Which of the crystals of three elements reaches the wanted Young's modulus?

We search 12 crystals of three elements for one with a Young's modulus of 118.9 GPa, within 4.0 GPa, and calculate each candidate in turn with PBE in VASP.

The following table gives the volume per atom of the candidates, taken from earlier calculations.

```
candidate  structure  volume per atom (Å³)
CoNiB2          Amm2                  7.94
Ga2AsN         P-4m2                 17.13
CaMgC4            Cm                 14.32
Li2AgSn      Heusler                 17.39
Be2AlNi3       P-3m1                 10.10
Mg2In2O5    P6_3/mmc                 13.39
TiNiF6         Fm-3m                 14.72
Hg2SnF6        P-31m                 17.69
Li2LaSn      Heusler                 21.71
TaCdSe2        P-6m2                 24.06
Zn5TeS4        I-4m2                 21.89
Mg2SeS          P3m1                 24.90
```

Among crystals of three elements, a larger volume per atom mostly goes with a lower Young's modulus, according to earlier results. This guides which candidate we try. First comes TaCdSe2, with a result of 48.2 GPa. The result is too low. Next comes Hg2SnF6, whose volume per atom is smaller at 17.69 Å³, and it yields 35.2 GPa. Hg2SnF6 moves the result away from the target, which shows the limits of the volume per atom as a guide. Since the value is too low, we try Mg2In2O5, which has a smaller volume per atom (13.39 Å³). It gives 117.8 GPa. This crystal matches the target of 118.9 GPa, and the search ends.